Isotropic strain needed for a chosen minimum direct gap in BN (P6_3/mmc)

This search uses PBEsol in the unnamed plane-wave code to find out at which isotropic strain the minimum direct gap of BN (P6_3/mmc) comes to 4.60 eV, within 0.01 eV. Runs can be done only at -2.61, 0, +0.88 and +1.17 %, and at no other settings.

At +1.17 %, the first result is 4.44 eV. Run one used an extreme setting, and its value was too low. That leaves settings on one side only, and +0.88 % comes next, giving 4.45 eV. A straight line through the last two runs reaches the target at about -3.47 %. The nearest available setting is -2.61 %, which gives 4.59 eV. That is within tolerance of the target, so the search stops here after three runs.